Which of the crystals that contain beryllium has the elastic constant C11 we want

Among 9 crystals that contain beryllium, which one has an elastic constant C11 of 96.9 GPa, within 6.0 GPa? We calculate the elastic constant C11 one candidate at a time with MACE-MPA-0 in MACE.

Each candidate's volume per atom is already known from earlier calculations, and the table below lists them:

```
candidate         volume per atom (Å³)
Be2GeSnAs4 (I-4)                  21.5
Be3CdO4 (I-42m)                    9.0
Be4TeS7 (F-43m)                   20.2
ZnBe3Te2S2 (R3m)                  20.3
MgBe4Au3 (R3)                     13.1
BeNiCu2 (P4/mmm)                  10.7
BeGeAsP (R3m)                     18.9
BeO (wurtzite)                     7.1
ZnBeS2 (P3m1)                     17.3
```

What guides the choice is a trend in earlier results for crystals that contain beryllium: where the volume per atom is larger, the elastic constant C11 is mostly lower.

We start with ZnBe3Te2S2, and its elastic constant C11 comes out as 112.2 GPa.

The result is too high, so a crystal with a larger volume per atom comes next: Be2GeSnAs4, with a volume per atom of 21.5 Å³. It gives 95.5 GPa.

This is the one we wanted, and the search ends after two runs.